**Finding the pressure that gives SrSnO3 (cubic perovskite) a chosen lattice parameter a**

Using r2SCAN in VASP, we look for the pressure that brings the lattice parameter a of SrSnO3 (cubic perovskite) to 4.00 Å, within 0.01 Å. You may choose only among 0, 4, 8 and 16 GPa, since no other settings can be run.

A first calculation at 4 GPa yields 4.04 Å. We know that pressure usually shortens the lattice parameters. With the current value too high, this points to 16 GPa as the next setting, which gives 3.96 Å. From the last two runs, a linear estimate gives about 10.0 GPa. The run at 8 GPa, the nearest setting available, yields 4.01 Å. This is within the tolerance, so the search ends after three runs.